For Mo (bcc), we look for the thickness of a film with (110) faces at which the density of states near the Fermi level comes to 0.789 states/eV per atom within 0.005 states/eV per atom. All runs use PBE and are done in FLEUR MaX-R8.1. Runs can be done at 6.7, 11.2, 15.6 and 20.1 Å, but not at any setting in between or beyond.

We start at 6.7 Å and get 1.028 states/eV per atom.

Starting at one end of the range gave a value above what we want. From here the search can only go one way, so we try 11.2 Å. The result is 0.834 states/eV per atom.

The direction was right, but the step fell short. Continuing to 15.6 Å gives 0.791 states/eV per atom.

That is close enough to the target of 0.789 states/eV per atom, so the search ends after three runs.